We want the strain along [110] under uniaxial stress at which AlInP2 (P-4m2) has a volume per atom of 22.193 Å³, give or take 0.005 Å³. The runs below use PET-OMAD-S+D3(BJ) in UPET 0.3.1. The settings available are -1, -0.5, 0, +0.5 and +1 %. No other values can be run.

The first run, at -1 %, gives 22.113 Å³. At this point the result is too low. The physics helps here: stretching a crystal usually gives it more volume. So 0 % is the sensible next step, and it returns 22.164 Å³. A straight line through the last two runs reaches the target at about +0.57 %. The nearest available setting is +0.5 %, which gives 22.195 Å³. The result is within the tolerance around the target, which ends the search after three runs.